At which biaxial strain in the (0001) plane does the strain normal to the plane of HfTi4Se10 (P-3m1) reach −0.389 %, within 0.080 %? I ran PBE+D3(BJ) calculations in VASP 6.6.1 to find out. The runs are limited to the following settings: -1.6, -0.8, +0.8 and +1.6 %.

Run 1 at −1.6 % comes out at 0.735 %. The value so far is too high. Since a crystal that is stretched in a plane usually gets thinner across it, the next run goes to −0.8 %, which gives 0.353 %. The last two runs, joined by a straight line, hit the target at roughly +0.75 %. +0.8 % is the nearest setting I can use, and it gives −0.369 %. This one is inside the tolerance, and the search ends with three runs.